## Finding a target effective hole mass among crystals of space group Fm-3m

Which of 9 crystals of space group Fm-3m has an effective hole mass of 1.120 mₑ, within 0.030 mₑ? I calculated the effective hole mass with LAK in VASP 6.6.1, one candidate at a time. The structures used here were relaxed beforehand with r2SCAN.

The following table shows, for every candidate, the band gap known from earlier calculations.

| candidate | band gap (eV) |
|---|---|
| K2YAuCl6 | 2.79 |
| Li2AgSbBr6 | 1.23 |
| Na2AgSbBr6 | 1.23 |
| K2ScAuCl6 | 2.46 |
| BaSrHf2O6 | 4.49 |
| Cs2RbAsBr6 | 3.23 |
| Rb2AgSbBr6 | 1.28 |
| Cs2AgSbBr6 | 1.31 |
| K2AgSbBr6 | 1.26 |

Among crystals of space group Fm-3m, earlier results show that those with a larger band gap mostly have a larger effective hole mass. I used this to guide the choice.

1. I started with Na2AgSbBr6, which gives 0.327 mₑ.
2. Since the result is too low, the next candidate has a larger band gap. I chose Cs2RbAsBr6 (3.23 eV), which gives 1.139 mₑ.

So this is the crystal that the search was meant to find, reached after two runs.